This search targets a mean nearest-neighbour distance of 2.509 Å (within 0.001 Å) for Ga2TeSe (P-3m1), varying the strain along [0001] under uniaxial stress. All runs use PBE+D3(BJ) in VASP 6.6.1. Runs can be performed at -3.6, -2.4, -1.2 and 0 %, but not at any intermediate setting.

At -2.4 %, the first result is 2.506 Å. The value we have is too low, and stretching a crystal usually moves its atoms apart. This places the next run at -1.2 %, which returns 2.509 Å. That result meets the target of 2.509 Å within the tolerance, and we stop after two runs.